### Selection of a crystal with a given shear modulus from a set of crystals that contain gallium

The task is to identify which of 13 crystals that contain gallium has a shear modulus of 38 GPa within 4 GPa. Candidates are calculated one after another with PET-OMat-S, using UPET. For each candidate, the formation energy has been obtained in earlier calculations. These values are collected in the table below.

| candidate | structure | formation energy (eV/atom) |
|---|---|---|
| Ga3In4P7 | R3m | -0.28 |
| V3Ga2Ni3N2 | P-4m2 | -0.43 |
| Ta2GaC | R3m | -0.54 |
| Al2GaTe3 | C2/m | -0.24 |
| Ga2InBiAs2 | P3m1 | -0.09 |
| Al5GaSb3P3 | Cm | -0.28 |
| Ga3B2N5 | I-4m2 | -0.48 |
| AlGa2As3 | Cc | -0.38 |
| Y3Sc4GaN8 | Pmmm | -1.57 |
| Ga2In3As3P2 | R3m | -0.24 |
| HfNbGa4 | Pmmm | -0.20 |
| AlGaAu | half-Heusler | -0.33 |
| AlGa7Sb8 | P-4m2 | -0.14 |

For crystals that contain gallium, a higher formation energy has been found in earlier results to go mostly with a lower shear modulus, and the selection was guided accordingly.

The calculation for AlGaAu, chosen as the first candidate, gives 14 GPa.

A crystal with a lower formation energy is required because the result lies below the target. Ta2GaC, with a formation energy of -0.54 eV/atom, is calculated next and gives 107 GPa.

A straight line through the last two results places the target at a formation energy of about -0.38 eV/atom. Of the remaining candidates, AlGa2As3 (-0.38 eV/atom) comes closest and gives 39 GPa.

This is within the tolerance of the target, 38 GPa, and this crystal is therefore identified as the one sought. The search ended after three runs.